This page tracks a search among 11 crystals that contain aluminium. The goal is a bulk modulus of 134.2 GPa, give or take 5.0 GPa. Candidates are calculated one by one with MACE-MPA-0 in MACE 0.3.16. Earlier calculations cover the formation energy of each candidate. The values are collected in this table.

| candidate | structure | formation energy (eV/atom) |
|---|---|---|
| AlGa5AsP5 | Cm | -0.2849 |
| YSc2Al2N5 | R-3m | -1.5069 |
| TiAlRu2 | Heusler | -0.7793 |
| GaAlSb2 | F-43m | -0.1675 |
| AlGa2InO6 | R3 | -2.1788 |
| Ti3Al2Ni2Cu3 | Amm2 | -0.2200 |
| MnAlFeNi | F-43m | -0.2926 |
| Al5GaP3N3 | Cm | -0.7049 |
| Al2FeCo | Heusler | -0.4700 |
| Zr3Al2MoN2 | P3m1 | -0.8423 |
| Al5Ru | Amm2 | -0.2254 |

Earlier results for crystals that contain aluminium show a trend. Those with a higher formation energy mostly have a lower bulk modulus. We use this to guide the choice. We start with AlGa2InO6. The result is 183.6 GPa. This is too high. So we pick a crystal with a higher formation energy: YSc2Al2N5, at -1.5069 eV/atom. It gives 203.4 GPa. The result for YSc2Al2N5 moved away from the target, against the rule of thumb. So the formation energy is not all that matters. Since the value is too high, we look for a higher formation energy. Al5GaP3N3 has -0.7049 eV/atom. It gives 108.9 GPa. Drawing a straight line through the last two results gives a formation energy of about -0.9196 eV/atom. We pick Zr3Al2MoN2, whose formation energy of -0.8423 eV/atom is closest. It gives 137.3 GPa. This is the crystal the search was after. It took four runs to find it.